Finding the biaxial strain in the (001) plane at which the density of Zr2HfSnS8 (C2/m) is 4.046 g/cm³, within 0.020 g/cm³, took several PBE calculations in GPAW, which I describe below. Runs are possible only at -3, -1.5, 0, +1.5 and +3 %, so that is the set of settings to choose from.

To begin with I tried −1.5 %, which gave 4.340 g/cm³.

The value so far was too high, and since stretching a crystal usually lowers its density, the next setting had to lie on the side that corrects this. I chose +1.5 %, which gave 4.143 g/cm³.

On a straight line through the previous two points the target falls at about +3.0 %. Taking the nearest setting, +3 %, gave 4.049 g/cm³.

Since this lies within the tolerance, the search was complete after three runs.